We search 9 crystals of three elements for a maximum zone-centre phonon frequency without LO shift of 560 cm⁻¹, within 10 cm⁻¹. Candidates are calculated one by one with WC in GPAW.

We already have the mean atomic mass for all candidates. The table lists it.

| candidate | mean atomic mass (u) |
|---|---|
| ScInN2 (P3m1) | 46.95 |
| LiAl2Ni (Heusler) | 29.90 |
| YNiBi (half-Heusler) | 118.86 |
| CaGa2P2 (P6_3/mmc) | 48.29 |
| LiAl2Pt (Heusler) | 64.00 |
| Cu2CN2 (I4/mmm) | 33.42 |
| LiAlS2 (P3m1) | 24.51 |
| InAgSe2 (P-4m2) | 95.16 |
| Al3As2P (P3m1) | 43.63 |

Earlier results on crystals of three elements show mean atomic mass and maximum zone-centre phonon frequency without LO shift moving in opposite directions in most cases. So a higher mean atomic mass points to a lower maximum zone-centre phonon frequency without LO shift. LiAl2Pt is tried first. Its maximum zone-centre phonon frequency without LO shift is 429 cm⁻¹. The result falls short of the target, so a lower mean atomic mass is needed. ScInN2 has 46.95 u and gives 562 cm⁻¹. The target was 560 cm⁻¹, and this crystal meets it. We stop after two runs.